### Finding the biaxial strain in the (001) plane that gives NbInO4 (Cmmm) a target minimum direct gap

Here the goal is a minimum direct gap of 1.856 eV for NbInO4 (Cmmm), to within 0.010 eV, by adjusting the biaxial strain in the (001) plane. I did the calculations with LDA in SIESTA. My runs are limited to -1, 0, +1 and +2 %, with nothing in between.

First I tried 0 %. That gives 1.925 eV. This is above the target, but one run isn't enough to know where to go, so the second run was at -1 %, giving 1.990 eV. Linearly, the last two runs point to about +1.1 %. I used +1 %, the nearest available setting, which comes out at 1.857 eV. That is within the tolerance, so I stopped there.